# Which of the crystals of space group Imm2 has the wanted Young's modulus

The question was which of these 11 crystals of space group Imm2 has a Young's modulus of 240.96 GPa, give or take 7.00 GPa. I ran the candidates one by one with MACE-MPA-0 in MACE. Earlier calculations give the volume per atom for each candidate:

| candidate | volume per atom (Å³) |
|---|---|
| FeCoPt | 13.164 |
| YHfFe2Co2 | 14.891 |
| Ti2VW3N6 | 9.597 |
| AlIn2SbP2 | 27.338 |
| Zn2CdTe3 | 31.992 |
| ZnSiO3 | 9.164 |
| YTiFe2Co2 | 14.351 |
| MgZn4S3O2 | 16.871 |
| Ta2AlRhO8 | 11.114 |
| TiNiS2 | 14.852 |
| YZrFe2Co2 | 15.049 |

Among crystals of space group Imm2, a larger volume per atom mostly goes with a lower Young's modulus. That guides the choice here. The first candidate was MgZn4S3O2. Its Young's modulus came out at 86.34 GPa. That falls short. A crystal with a smaller volume per atom should help, so I ran ZnSiO3, whose volume per atom is 9.164 Å³. It gave 243.73 GPa. That matches 240.96 GPa within the tolerance. This is the one. It took two runs.